### Biaxial strain in the plane normal to [001] and the pressure of Ir (fcc)

For Ir (fcc), the question was at which biaxial strain in the plane normal to [001] its pressure would equal 9 GPa, within 1 GPa. It was answered with PBE calculations run in the unnamed code. No runs were possible at settings other than -3, -2.5, -2, -1, -0.5, +0.5, +1, +1.5, +2 and +3 %.

The first calculation was done at -2.5 % and gave 12 GPa. The value so far was too high. Since stretching a crystal lowers the pressure in it, the next run used -2 %, which gave 9 GPa. The result matched the target of 9 GPa within the tolerance, and no further runs were made.